The ionisation energy of films with (110) faces: locating a chosen value

To find which of 12 films with (110) faces reaches an ionisation energy of 4.564 eV within 0.100 eV, calculations with PBEsol in GPAW are made candidate by candidate. For each candidate, earlier calculations give the band gap shown in the table.

| candidate | crystal structure | film | band gap (eV) |
|---|---|---|---|
| HfTiSe4(110) | I4_1/amd | 9.3 Å | 0.764 |
| CsI(110) | CsCl type | 6.4 Å | 3.544 |
| Ge(110) | Ia-3 | 4.9 Å, H-capped | 1.391 |
| MgF2(110) | rutile | 9.8 Å | 5.892 |
| SiGe(110) | zinc blende | 7.9 Å, H-capped | 1.145 |
| Mg3ZnO4(110) | P4/mmm | 8.5 Å | 2.444 |
| K4NiPtH4(110) | P4/mmm | 8.5 Å | 0.211 |
| CsBrF(110) | I4/mmm | 9.1 Å | 2.654 |
| ScCoTe(110) | half-Heusler | 4.2 Å | 0.195 |
| KHS(110) | Pmc2_1 | 4.1 Å | 2.976 |
| Y2Si2O7(110) | C2/m | 16.1 Å | 4.292 |
| Cd5S3O2(110) | – | 10 Å, O at the surface | 0.715 |

For films with (110) faces, earlier results indicate that the ionisation energy is mostly higher where the band gap is larger. The search uses this as a guide.

First comes MgF2(110), with an ionisation energy of 8.781 eV. With the result above the target, SiGe(110) is chosen for its smaller band gap of 1.145 eV. It gives 4.557 eV. Since this is within the tolerance of the target value, this crystal is the one that was looked for, found after two runs.